## Which of the films with (10-11) faces that contain oxygen has the wanted electron affinity?

Our aim was to find a candidate among 11 films with (10-11) faces that contain oxygen with an electron affinity within 0.100 eV of 1.900 eV. The calculations were done one crystal at a time in the unnamed plane-wave code with PBEsol.

We start from the mean nearest-neighbour distances of the candidates, which were calculated before:

```
candidate       crystal structure                    film  mean nearest-neighbour distance (Å)
Sc2O3(10-11)                P-3m1                  10.3 Å                               1.9731
SrTa2O6(10-11)              P-31m                  10.4 Å                               1.9677
CaSnO3(10-11)                 R-3                  13.6 Å                               2.0757
ZnGeO3(10-11)                 R-3                  12.4 Å                               1.8511
MgGeO3(10-11)                 R-3                   8.2 Å                               1.8566
CoAs2O6(10-11)              P-31m                   6.1 Å                               1.8060
In2O3(10-11)                 R-3c                   9.1 Å                               2.0658
TiZnO3(10-11)                 R-3                  16.7 Å                               1.8744
TiO2(10-11)                P6_222                   7.8 Å                               1.8041
ZrGe2O6(10-11)                  –  12 Å, O at the surface                               1.8752
Gd2SeO2(10-11)              P-3m1                  12.0 Å                               2.3375
```

Among films with (10-11) faces that contain oxygen, earlier results show that a smaller electron affinity is mostly found where the mean nearest-neighbour distance is larger. This guided our choice. The first candidate is CoAs2O6(10-11), and its electron affinity comes out as 5.692 eV. The result is too high. Gd2SeO2(10-11), with a mean nearest-neighbour distance of 2.3375 Å, is a candidate with a larger mean nearest-neighbour distance, and it gives 1.855 eV. So this is the crystal we were looking for.